### Selecting a crystal with a target band gap from crystals that contain nitrogen

Among 12 crystals that contain nitrogen, the aim was to find one with a band gap of 2.590 eV within 0.100 eV. The band gap was calculated for one candidate at a time with PBE+D2 in Quantum ESPRESSO 7.5. Before the properties were calculated, each structure had been relaxed at the PBEsol level. The search was guided by the known mean atomic mass of each candidate, given in the table below.

```
candidate  structure  mean atomic mass (u)
CuAgN       P6_3/mmc                 61.81
GaAlN2          P3m1                 31.18
Ga6PN5          P31m                 43.28
Ge3N4          I-43d                 39.13
Y2AlInN4        P3m1                 46.96
InAlN2          P3m1                 42.45
ScGaN2          R-3m                 35.67
GaBSbN          P3m1                 54.08
NbN        NiAs type                 53.46
ScInN2          R-3m                 46.95
Co8GeN         P-42m                 55.81
GaAlN2           R3m                 31.18
```

Among crystals that contain nitrogen, earlier results showed that the band gap was mostly smaller where the mean atomic mass was higher, and candidates were chosen accordingly.

For ScInN2, the first crystal calculated, the result was 1.895 eV. The next candidate, Ge3N4, was chosen for its lower mean atomic mass of 39.13 u, because the previous value was too low. It gave 1.793 eV. The result for Ge3N4 moved away from the target, against the rule of thumb, so the mean atomic mass did not determine the outcome by itself. The search continued. Since the value fell short of the target, the next candidate had a lower mean atomic mass. This was GaAlN2 (R3m) (31.18 u), which gave 2.585 eV. This crystal met the requirement, and the search ended after three runs.